Aim: to find which of 13 crystals that contain bromine has a band gap of 5.0 eV, within 0.2 eV. The band gap is calculated with PBE+D3 in SIESTA 5.4.2, one candidate at a time. Values of formation energy from earlier calculations are given for all candidates in the table below.

| candidate | structure | formation energy (eV/atom) |
|---|---|---|
| Bi2IBr | Cm | -0.703 |
| KLi3Br4 | Pm-3m | -1.893 |
| Cs2CdSnBr5Cl | Amm2 | -1.759 |
| BaCaBr2F2 | R3m | -3.295 |
| Ag2IBr | P4/nmm | -0.481 |
| LiAuIBr | P3m1 | -0.850 |
| NaAgBrCl | R3m | -1.242 |
| Sb2IBrO2 | P4mm | -1.091 |
| In2IBrO2 | P4mm | -1.179 |
| CuAuIBr | P3m1 | -0.206 |
| Cs2BaSnBr5Cl | Amm2 | -2.117 |
| Na6CdBr8 | Fm-3m | -1.769 |
| As2IBrO2 | P4mm | -0.743 |

The choice is guided by earlier results for crystals that contain bromine: in most of them, a higher formation energy is accompanied by a smaller band gap.

The first candidate is KLi3Br4, and its band gap comes out at 4.3 eV. Too low. Moving to a lower formation energy, the search takes Cs2BaSnBr5Cl, whose formation energy is -2.117 eV/atom, and obtains 1.9 eV. For Cs2BaSnBr5Cl the value moved in the wrong direction. The formation energy is thus not the only factor, and further candidates are calculated. Since the value lies below the target, BaCaBr2F2 is chosen for its lower formation energy of -3.295 eV/atom. Its result is 5.0 eV. The crystal sought has thus been found, and the search is complete.